## Finding the pressure that gives Ta2NbCo9 (P4/mmm) a wanted lattice parameter c

At which pressure does the lattice parameter c of Ta2NbCo9 (P4/mmm) reach 10.92 Å, within 0.01 Å? We answer this with MACE-MPA-0 calculations in MACE. The choice is limited to 0, 5, 10 and 15 GPa, the only settings at which runs can be made.

At 0 GPa, the first result is 10.96 Å.

Because pressure usually shortens the lattice parameters, a value that is too high points to 5 GPa. That run gives 10.89 Å.

Here the search ends without a match. The results for 0 GPa and 5 GPa bracket 10.92 Å, but neither is close enough. The best available is 5 GPa, giving 10.89 Å. Straight-line interpolation puts the target at about 2.9 GPa.